For Ag2O (CdI2 type), we search for the strain along [11-20] under uniaxial stress that gives a transverse strain of 0.8 %, within 0.1 %. Each run uses PBE in the unnamed code. The workflow accepts only -2, -1, +1 and +2 % as settings, so the answer has to come from this list.

The first run, at +1 %, gives -0.4 %.

With the value too low, we turn to -2 %, because a crystal that is stretched in one direction usually shrinks across it. This run gives 0.7 %.

With this result inside the tolerance, the search is complete.